Target: minimum direct gap of Ba2TiSnO6 (P4/mmm) equal to 2.49 eV (tolerance 0.02 eV). Varied: biaxial strain in the (001) plane. Method: PBE, VASP. No runs are provided outside the set -1.6, -0.8, 0, +0.8 and +1.6 %.

At +1.6 %, the first calculation yields 2.38 eV. The search started at an end of the setting range. That run gave a value below the target, so the remaining candidates all lie on one side of it. +0.8 % is next and gives 2.48 eV. The result matches 2.49 eV within the tolerance. The search ends after two runs.